Searching crystals that contain calcium for a chosen volume per atom

Using PBE in VASP, we calculate the volume per atom of 9 crystals that contain calcium one at a time until one reaches 15.24 Å³, within 0.80 Å³. Each candidate's mean atomic mass, known beforehand, appears in the table below.

```json
[
  {"candidate": "CaCo2As2", "structure": "I4/mmm", "mean atomic mass (u)": 61.6},
  {"candidate": "CaLu2In7Ni2", "structure": "R-3m", "mean atomic mass (u)": 109.3},
  {"candidate": "Ca4As2O", "structure": "I4/mmm", "mean atomic mass (u)": 46.6},
  {"candidate": "CaOsS3", "structure": "Pnma", "mean atomic mass (u)": 65.3},
  {"candidate": "CaSeO3", "structure": "Pnma", "mean atomic mass (u)": 33.4},
  {"candidate": "Ca6AlAu", "structure": "C2/m", "mean atomic mass (u)": 58.1},
  {"candidate": "Cs5SrCaP3", "structure": "I-4m2", "mean atomic mass (u)": 88.5},
  {"candidate": "Ca2Sn", "structure": "antifluorite", "mean atomic mass (u)": 66.3},
  {"candidate": "CaYCuAgO5", "structure": "P4mm", "mean atomic mass (u)": 42.3}
]
```

Earlier results give a useful pointer here: among crystals that contain calcium, those with a higher mean atomic mass tend, in most cases, to have a larger volume per atom as well. A first calculation on Cs5SrCaP3 yields 39.22 Å³. As the value is too high, the next candidate should have a lower mean atomic mass. For CaSeO3, with 33.4 u, the calculation gives 15.02 Å³. This crystal is therefore the one being looked for, and the search stops.